**Screening crystals that contain oxygen by minimum direct gap**

Among 13 crystals that contain oxygen, we look for one with a minimum direct gap of 1.300 eV, to within 0.200 eV. Candidates are calculated one after another with HSE03 in VASP 6.6.1. The geometries come from an earlier relaxation with PBEsol.

The following table lists the mean atomic mass of the candidates, which is known beforehand.

```
candidate,mean atomic mass (u)
ScTaPb2O6 (Pmm2),74
Al3InO6 (R-3),29
Rb4KNaAu2O2 (P4/mmm),83
CeSnO4 (C2/c),54
ScInO3 (P6_3/mmc),42
GaI3O9 (P6_3),46
Sc2O3 (R-3c),28
Sr2TiO4 (I4/mmm),41
LiTaO3 (R-3c),47
Hf3SnO8 (Pmmm),65
AlInO3 (R3c),38
Zn2Ga2CdO6 (R3m),44
Si2SnO6 (C222),30
```

In earlier results for crystals that contain oxygen, the mean atomic mass and the minimum direct gap mostly move in opposite directions: a higher mean atomic mass, a smaller minimum direct gap. This trend guides the search among the candidates.

GaI3O9 is calculated first and gives 4.294 eV. The value is above the target. The next candidate, Rb4KNaAu2O2, has a higher mean atomic mass of 83 u and yields 1.240 eV. The result is within the tolerance, so this is the crystal that was looked for.